**Finding a crystal with a chosen formation energy among crystals that contain aluminium**

The formation energy should be −0.871 eV/atom, within 0.040 eV/atom. Candidates: 12 crystals that contain aluminium, calculated in turn with SevenNet-l3i5 in SevenNet. Known volumes per atom of the candidates, from earlier calculations:

```
candidate          structure  volume per atom (Å³)
Al2Mo           antifluorite                 19.18
Al8Co3Ir5               Pmmm                 12.88
Al3Co2Rh               P-3m1                 12.33
AlGa2In2As5              R3m                 26.09
YSc2AlInN5              Imm2                 11.98
Al2Ga2InSb2As3            Cm                 27.27
Y2AlIn2N5               Imm2                 12.99
TiAlNiRu                P4mm                 13.56
YScAlBiO6                 R3                 12.78
TaAlWMo                F-43m                 15.97
YScAl4                  Pmma                 19.32
AlFe3Ni3Sb              Amm2                 12.57
```

Earlier results for crystals that contain aluminium show that those with a larger volume per atom mostly have a higher formation energy. This guides the choice of the next candidate.

AlGa2In2As5 is calculated first and gives −0.311 eV/atom. Too high, so a crystal with a smaller volume per atom is next: Al2Mo (volume per atom 19.18 Å³). It gives 0.548 eV/atom. The rule of thumb fails for Al2Mo: its result moved away from the target. So volume per atom is not the only factor. The search goes on. To bring the value down, YSc2AlInN5 is chosen for its smaller volume per atom (11.98 Å³). Result: −1.206 eV/atom. From the last two results on a straight line, the target lies at about 13.36 Å³ in volume per atom. The run on TiAlNiRu (13.56 Å³) gives −0.635 eV/atom. Linear estimate: target near volume per atom 12.91 Å³. Al8Co3Ir5, at 12.88 Å³, is closest among those left and gives −0.849 eV/atom. This crystal is the one that was looked for, and the search ends.